Lattice parameter a of V3MoO8 (Cm) as a function of pressure

For V3MoO8 (Cm), the aim is a lattice parameter a of 12.1459 Å within 0.0090 Å, reached by varying the pressure. The runs use r2SCAN in the unnamed code. Runs can be carried out at 0, 3, 6, 9 and 12 GPa, and at no other setting.

A first calculation at 0 GPa yields 12.3239 Å.

It is known that pressure usually shortens the lattice parameters. As the result so far is too high, the search moves to 6 GPa, where the value is 12.2347 Å.

Following a straight line through the two latest results leads to about 12.0 GPa. The nearest setting, 12 GPa, produces 12.1495 Å.

The result therefore matches the target of 12.1459 Å within the tolerance, and no further runs are needed.

The runs are summarized below in the sequence in which they were made.

```
pressure (GPa)    a (Å)
0               12.3239
6               12.2347
12              12.1495
```